Here is how I found the pressure at which Ga2Cu2Se3S (C2) has a band gap of 1.182 eV, to within 0.010 eV. All runs were done with evGW0@r2SCAN in VASP. The crystal structures themselves had been relaxed beforehand with HSE06. The settings open to us are 0, 1, 2, 3 and 4 GPa, and no other values can be run.

At 0 GPa, the first calculation came out at 1.110 eV. Because the run at the end of the range already gave too low a value, the remaining candidates all lay on one side of it. Of those, 1 GPa was next, and it gave 1.189 eV. Since this lies within the tolerance, the search was complete after two runs.